**Target mean nearest-neighbour distance for NiCu2Ag3Sn2 (R3m): search over pressure**

Goal: a mean nearest-neighbour distance of 2.652 Å for NiCu2Ag3Sn2 (R3m), within 0.005 Å, by varying the pressure. All runs use SevenNet-l3i5 in SevenNet 0.13.0. Calculations can be run at 0, 4, 8 and 12 GPa and at no other settings.

The search starts at 0 GPa with a result of 2.746 Å. The current value is too high. Since pressure usually brings the atoms closer together, the next run uses 8 GPa, which gives 2.678 Å. A straight line through the last two runs reaches the target at about 11.1 GPa. The nearest available setting, 12 GPa, gives 2.655 Å. This is within the tolerance, so the search ends.